Here we search for the biaxial strain in the (0001) plane that gives Cd2SeS (P3m1) a mean nearest-neighbour distance of 2.541 Å, with a tolerance of 0.003 Å, by running PBEsol calculations in GPAW. Runs are available at -4.5, -3, -1.5 and 0 % and at no other settings.

The first run, at -4.5 %, gives 2.513 Å.

A value that is too low can be corrected with some basic physics: stretching a crystal usually moves its atoms apart. So we move to -1.5 %. This gives 2.535 Å.

A straight line through the last two runs reaches the target at about -0.7 %. The nearest available setting is 0 %, which gives 2.548 Å.

None of the available settings gives a result within the tolerance. The target of 2.541 Å falls between the results for -1.5 % and 0 %, which are neighbours. The closest is -1.5 %, with 2.535 Å. Linear interpolation between the two results suggests the target would be met at about -0.8 %.